Thickness of a film with (110) faces and the density of states near the Fermi level of MoSiGe (I4mm)

At which thickness of a film with (110) faces does the density of states near the Fermi level of MoSiGe (I4mm) reach 0.544 states/eV per atom, within 0.003 states/eV per atom? We answer this with PBE calculations in VASP 6.6.1. The crystal structures were relaxed beforehand with PBEsol. The calculations can be run at 4.6, 6.9, 9.2 and 11.5 Å and at no other settings.

The search begins at 6.9 Å, with a result of 0.705 states/eV per atom. Too high, but one run alone gives no direction. A second run at 4.6 Å gives 0.728 states/eV per atom. The last step went the wrong way, so the next run is at 11.5 Å, on the other side. It gives 0.536 states/eV per atom. Since 6.9 Å and 11.5 Å bracket the target, we try 9.2 Å, between them, and get 0.544 states/eV per atom. This is within the tolerance, so the search ends.